Using HSE06+D3(BJ) in the unnamed code, we look for the pressure that brings the lattice parameter a of C4S3Cl4 (P-1) to 6.942 Å, within 0.030 Å. Calculations are available at 0, 1.5, 3 and 4.5 GPa and at no other settings.

At 0 GPa, the first run gives a value of 7.565 Å.

At this point the value is too high. It is known that pressure usually shortens the lattice parameters, so the search moves to 3 GPa. The result there is 7.063 Å.

The last step went the right way but not far enough. The next run goes further, to 4.5 GPa, and gives 6.936 Å.

That is close enough to 6.942 Å, and no further runs are needed.

For exactly 6.942 Å, interpolation between the runs gives a setting of about 4.43 GPa.